Selecting from carbon vacancies in crystals that contain nitrogen by their defect formation energy

Among 13 carbon vacancies in crystals that contain nitrogen, which one reaches a defect formation energy of 1.458 eV within 0.060 eV? The defect formation energy is calculated for a single candidate at a time, using PET-MAD-S 1.6 in UPET 0.3.1.

The table below gives the maximum shift of a host atom for each candidate, as obtained in earlier calculations.

```
candidate   crystal structure                                                               defect  max. shift of a host atom (Å)
ZrHf2CN2                 Imm2                                          C vacancy, cell of 29 atoms                          0.057
ZrNb3C2N2                P3m1                  C vacancy (next to 3 Nb and 3 Zr), cell of 31 atoms                          0.068
Zr2Hf2C3N                 R3m                  C vacancy (next to 3 Hf and 3 Zr), cell of 31 atoms                          0.080
Hf4CN2                 I4/mmm                                          C vacancy, cell of 34 atoms                          0.043
Ti4C3N                   R-3m                            C vacancy (site 1 of 2), cell of 31 atoms                          0.088
Zr3CN2                  P-3m1                                          C vacancy, cell of 23 atoms                          0.067
Ti3CN2                 I4/mmm                                          C vacancy, cell of 29 atoms                          0.120
Hf2Ti3C2N3                R3m                  C vacancy (next to 3 Hf and 3 Ti), cell of 39 atoms                          0.104
Nb2CN                   P-3m1  C vacancy, +2% biaxial strain in the (0001) plane, cell of 35 atoms                          0.063
Sc4C3N                  Pm-3m                                          C vacancy, cell of 31 atoms                          0.118
Zr4CN                    Cmmm                                          C vacancy, cell of 23 atoms                          0.050
Hf2Ti4C3N3                 Cm                  C vacancy (next to 1 Hf and 5 Ti), cell of 35 atoms                          0.117
Ti2CN                    R-3m                                          C vacancy, cell of 27 atoms                          0.106
```

Earlier results for carbon vacancies in crystals that contain nitrogen show that those with a larger maximum shift of a host atom mostly have a lower defect formation energy, and we use this to guide the choice.

The first candidate is the C vacancy in ZrHf2CN2, and its defect formation energy comes out as 2.063 eV. That is too high, so next comes a crystal with a larger maximum shift of a host atom: the C vacancy in ZrNb3C2N2, whose maximum shift of a host atom is 0.068 Å. It gives 1.439 eV. So this is the crystal in question, and no further candidates need to be checked.